Adjustment of strain along [001] under uniaxial stress to set the density of RhIr (Pmmm)

For RhIr (Pmmm), the strain along [001] under uniaxial stress is adjusted until the calculated density lies within 0.007 g/cm³ of 17.607 g/cm³. All runs use r2SCAN in VASP. Only the settings -1.5, -1, -0.5 and 0 % can be computed.

The search begins at 0 %, where the value obtained is 17.467 g/cm³.

The current result is too low, and stretching a crystal usually lowers its density. The search therefore moves to -0.5 %. Result: 17.514 g/cm³.

Assuming a straight line through the last two results, the target lies near -1.49 %. The run is made at the closest available setting, -1.5 %, and gives 17.609 g/cm³.

The tolerance is met, and no further runs are needed. The search took three runs.